The task is set for Zn2Al3InO8 (R-3m). At which pressure does its lattice parameter c come to 14.5596 Å, within 0.0100 Å? Calculations with PET-MAD-S 1.6 in UPET are used to answer this. Only the settings 0, 4, 8 and 12 GPa are available for runs.

First, 0 GPa is tried. It gives 14.7840 Å. 4 GPa is chosen next. The reason is that the current value is too high and pressure usually shortens the lattice parameters. The run at 4 GPa gives 14.7002 Å. A straight line through the last two results points to about 10.7 GPa. The closest available setting, 12 GPa, gives 14.5601 Å. With this, the tolerance is met after three runs. No further runs are made.